The biaxial strain in the (001) plane at which the band gap of Si3Ge3N8 (Cc) reaches 4.844 eV, within 0.040 eV, was determined from HSE06@PBE calculations performed with GPAW. The crystal structures had been relaxed beforehand with PBEsol. The search is limited to the values 0, +1, +2 and +3 %, at which calculations can be performed.

The first calculation, performed at +3 %, yielded 3.953 eV. The first run was performed at an end of the range of settings and fell short of the target. The remaining candidates therefore lay on one side only, and the calculation was repeated with +2 %, giving 4.268 eV. A linear estimate based on the last two results places the target near +0.2 %. The closest available setting is 0 %, at which 4.828 eV was obtained. Agreement within the tolerance was thereby reached after three runs, and the search was ended.